Search over biaxial strain in the (0001) plane for the band gap of W2Mo2TeSe7 (P3m1)

Target for W2Mo2TeSe7 (P3m1): band gap of 0.62 eV, tolerance 0.01 eV. The setting varied is biaxial strain in the (0001) plane. Calculations use PBE+D3(BJ) in VASP 6.6.1. Only 0, +1, +2 and +3 % are open for calculation.

The starting run, at +2 %, yields 0.57 eV. The value falls short of the target. A probe at +1 % returns 0.59 eV.

Straight-line estimate: -0.5 %. Next run at 0 %, the nearest available, returns 0.62 eV. Close enough to the target of 0.62 eV. Search finished.